The question here is at which strain along [001] under uniaxial stress the transverse strain of InP (zinc blende) reaches −1.1 %, within 0.1 %. We answer it with GFN1-xTB calculations in tblite. The list of possible settings is short: -3, -1.5, +1.5 and +3 %. Nothing outside that list can be run.

First we try −1.5 %. The result is 0.6 %.

The value so far is too high. We know that a crystal that is stretched in one direction usually shrinks across it, so the next setting should be on the side this points to. That is +3 %, and it gives −1.1 %. That is within the tolerance of the target, so the search ends here.